Finding the biaxial strain in the (001) plane at which CoNiPt2Si4 (Pm) reaches a set mean nearest-neighbour distance

This search looks for the biaxial strain in the (001) plane at which the mean nearest-neighbour distance of CoNiPt2Si4 (Pm) equals 2.346 Å within 0.001 Å. Each run is a PET-OMat-S calculation in UPET. Only the following settings can be used for a run: 0, +1.5, +3 and +4.5 %.

The first run, at +4.5 %, gives 2.356 Å.

At this point the result was too high. It is known that stretching a crystal usually moves its atoms apart, so the next run used +1.5 % and gave 2.346 Å. The search is complete after two runs, as the result falls within the tolerance.